# Finding the biaxial strain in the (110) plane that gives Ge3Sn (P-4m2) a chosen density

At which biaxial strain in the (110) plane does the density of Ge3Sn (P-4m2) reach 5.50 g/cm³, within 0.01 g/cm³? Calculations with PBEsol in GPAW 26.7.0 answer this. A run can be set up at -1, 0, +1 and +2 %, but not at any other setting.

Starting at 0 %, the calculation gives 5.44 g/cm³. The current result is too low, and stretching a crystal usually lowers its density. The search therefore continues with -1 %, which gives 5.50 g/cm³. This is within the tolerance. The search is complete.